### Solution: picking one of the crystals that contain iron with a set density of states near the Fermi level

Problem: which of 12 crystals that contain iron has a density of states near the Fermi level of 1.07 states/eV per atom, within 0.02 states/eV per atom? The density of states near the Fermi level is calculated with BEEF-vdW in VASP, one candidate at a time.

The mean atomic mass of each candidate is already known:

```
candidate	structure	mean atomic mass (u)
Fe2CoSi	F-43m	50
Fe2CoSn	F-43m	72
GaFeCo2	Heusler	61
Fe2CoGe	F-43m	61
InFeCo2	Heusler	72
Fe2CoPt5	I4/mmm	143
Ti2FeCoSb2	R3m	76
Fe2CoPb	F-43m	94
Fe2PdPt5	I4/mmm	149
ZnFeCo2	Heusler	60
V2CrFe	Heusler	52
Fe2NiPt5	I4/mmm	143
```

Among crystals that contain iron, a higher mean atomic mass has mostly gone with a higher density of states near the Fermi level in earlier results, so the search uses this as a guide.

The search begins with GaFeCo2, which gives 0.28 states/eV per atom. Below the target: a higher mean atomic mass is needed, and Fe2PdPt5, at 149 u, gives 1.06 states/eV per atom. The search therefore ends here, after two runs, with the crystal that reaches 1.07 states/eV per atom.